# Exercise: setting the uniaxial stress of PdGe (Pnma) by changing the strain along [100] under uniaxial stress

In this exercise, we look for the strain along [100] under uniaxial stress at which PdGe (Pnma) has a uniaxial stress of 0.537 GPa, to within 0.060 GPa. The calculations use PBE in GPAW 26.7.0. The settings you can choose from are -1, -0.5, +0.5 and +1 %, and nothing in between can be run.

At +0.5 %, the first calculation gives 0.221 GPa. We move to +1 %, since the value so far is too low and more stretching needs more tensile stress. This run gives 0.552 GPa.

This lies within the tolerance of the target, so no further runs are needed. For exactly 0.537 GPa, interpolating between the runs gives a setting of about +0.977 %.